## Finding the biaxial strain in the (111) plane at which Pd (fcc) reaches a chosen density

Our question concerns Pd (fcc): what biaxial strain in the (111) plane brings its density to 12.02 g/cm³, give or take 0.02 g/cm³? To find out, we run AM05 calculations in VASP 6.6.1. Keep in mind that runs are available only at -1.5, -0.75, 0, +0.75 and +1.5 %, so the answer has to be one of these values.

At 0 %, where we start, the calculation gives 12.21 g/cm³. Our current result is too high, and we know that stretching a crystal usually lowers its density. This tells us which side of the range to search, and the next run, with +0.75 %, gives 12.12 g/cm³. Fitting a straight line through the last two runs, we expect the target at about +1.58 %, so the next run is at +1.5 %, the nearest possible setting. It gives 12.02 g/cm³. That is close enough to the target of 12.02 g/cm³, and the search stops after three runs.